**Finding the strain along [11-20] under uniaxial stress that gives LaH2F (P6/mmm) a chosen minimum direct gap**

Let's find the strain along [11-20] under uniaxial stress at which the minimum direct gap of LaH2F (P6/mmm) hits 3.20 eV, within 0.01 eV. We use GPAW with HSE06@PBE for each run. These calculations use structures that were relaxed with a different method, PBEsol. The settings we can run are -3, -2, -1 and 0 %, and those are the only ones available to us.

A first run at -1 % gives 3.25 eV.
The result is too high, and we need a second point to know which way to move. At -3 % we get 3.13 eV.
From the last two runs, a linear estimate says about -1.8 %. We go to -2 %, as close as we can get, and the result is 3.20 eV.
The answer is -2 %, with 3.20 eV. That makes three runs altogether.